# Finding a crystal with a chosen Debye temperature among crystals that contain sodium

We look for a crystal with a Debye temperature of 149 K, give or take 10 K, among 11 crystals that contain sodium. The calculations use PET-OMAD-S in UPET and are done for one candidate at a time.

From earlier calculations we already know the volume per atom of every candidate. These values are collected in the following table.

```
candidate	structure	volume per atom (Å³)
Na4HI3	Pm-3m	30.266
Na4BrCl3	Pm-3m	23.147
NaLiTe	P4/nmm	24.436
Na2Tl	P6/mmm	27.251
BaNaP	P-62m	27.682
K3NaIn4Te8	P422	32.449
Na2MgSnSe3S	Cm	28.630
Na2Co4CuAgO8	P-1	9.573
Na2LiInP2	P-4m2	20.324
NaLi4Ag3S4	P-43m	17.583
NaLiS	P4/nmm	17.250
```

Since earlier results for crystals that contain sodium show the Debye temperature mostly falling as the volume per atom rises, we choose candidates with this in mind.

The first candidate is Na4HI3, and its Debye temperature comes out as 185 K. The result is above the target. The next candidate should have a larger volume per atom, so we take K3NaIn4Te8 (32.449 Å³) and obtain 145 K. We have found the crystal we were looking for, which ends the search.